We want to find the strain along [110] under uniaxial stress at which CaF2 (fluorite) has a band gap of 9.406 eV, within 0.006 eV. The runs are done with HSE06, using the unnamed plane-wave code. Before these calculations, the structures had been relaxed with a different method, r2SCAN. We should keep in mind that runs can only be made at the following settings: -2, -1, 0, +1 and +2 %.

The first run, at 0 %, gives 9.450 eV.

We are too high, but one run does not show which direction lowers the value. A second run at -1 % gives 9.466 eV.

Treating the last two runs as lying on a straight line, the target falls at about +2.7 %. At +2 %, the nearest available setting, we find 9.367 eV.

The straight line through the two most recent results crosses the target close to +0.8 %. So we run at +1 %, the nearest setting, and get 9.409 eV.

This result is within the tolerance, so the search is finished.